Which thickness of a film with (001) faces puts the density of states near the Fermi level of MgZn2 (C2/c) at 0.274 states/eV per atom, within 0.003 states/eV per atom? Calculations with LDA in CP2K 2026.2 settle it. Geometries come from an earlier relaxation with r2SCAN. Runs are only available at 4.8, 7.2, 9.6 and 12.1 Å.

A first run at 12.1 Å gives 0.264 states/eV per atom. Since the starting run used an extreme setting and fell short, everything left lies on one side of it. 7.2 Å is next and gives 0.300 states/eV per atom.

The target is bracketed by 7.2 Å and 12.1 Å. At 9.6 Å, between them, the result is 0.272 states/eV per atom. That is within the tolerance, so the search stops here.

All runs, in the order they were made:

```
thickness (Å)  DOS within 0.2 eV of the Fermi level (states/eV per atom)
12.1                                                               0.264
7.2                                                                0.300
9.6                                                                0.272
```